The search covers 11 crystals of space group Cm, with the goal of an effective electron mass of 0.27 mₑ to within 0.01 mₑ. Candidates are calculated one by one with PBEsol as implemented in GPAW. The crystal structures were relaxed beforehand with a different method, PBE. For each candidate, the minimum direct gap has already been calculated. These values are given in the table that follows.

\begin{tabular}{lr}
\hline
candidate & minimum direct gap (eV) \\
\hline
K2Na3Ag3Se4 & 0.9 \\
Al3InO6 & 2.4 \\
Lu3GaO6 & 2.6 \\
LuGa3O6 & 2.1 \\
YGa2InO6 & 1.9 \\
ZnPb2Se2S & 1.3 \\
HfTiSi8C10 & 0.9 \\
YAlGaN3 & 2.5 \\
Ga7InAs3P5 & 0.7 \\
Al2Ga3InP6 & 1.2 \\
YGaN2 & 1.9 \\
\hline
\end{tabular}

Earlier results for crystals of space group Cm show that those with a larger minimum direct gap mostly have a larger effective electron mass. This guides the choice of candidates. The search begins with Lu3GaO6, and the calculation gives 0.38 mₑ. The result lies above the target, so the search turns to LuGa3O6, whose minimum direct gap of 2.1 eV is smaller. Its calculated value is 0.28 mₑ. Since this result is within the tolerance of the target value, the search among the candidates is complete.